We search 8 crystals that contain titanium for a maximum zone-centre phonon frequency without LO shift of 574.99 cm⁻¹, allowing 40.00 cm⁻¹. One candidate at a time is calculated with PET-OMat-S in UPET 0.3.1. The volume per atom of every candidate is already known from earlier calculations. The table lists these values.

```
candidate,structure,volume per atom (Å³)
TiAlWMo,P4mm,15.9
Zr2Ti2Si3Ge,Pm,16.8
TiCrN,P3m1,10.9
TiGa3,Cu3Au type,16.0
TiH2,I4/mmm,7.2
TiNbH4,R-3m,7.6
Ti3Mo2N5,R-3m,9.8
Ti2Al3Co3,P-4m2,13.3
```

Earlier results hold a useful trend for crystals that contain titanium. Their maximum zone-centre phonon frequencies without LO shift mostly fall as their volumes per atom rise, so a larger volume per atom points to a lower maximum zone-centre phonon frequency without LO shift, and this guides the choice.

1. The calculation for Zr2Ti2Si3Ge, the first candidate, gives 402.76 cm⁻¹.
2. Too low, so we move to a smaller volume per atom. For TiGa3, with 16.0 Å³, the result is 234.97 cm⁻¹.
3. The result for TiGa3 moved away from the target, against the rule of thumb. So the volume per atom is not all that counts, and the search goes on. Since the value falls short of the target, the search moves to a smaller volume per atom. Ti2Al3Co3, at 13.3 Å³, gives 420.84 cm⁻¹.
4. Joining the last two results by a straight line gives a volume per atom of about 11.1 Å³. Among those left, TiCrN, at 10.9 Å³, is nearest. Its result is 605.04 cm⁻¹.

This crystal is the one sought, and the search ends.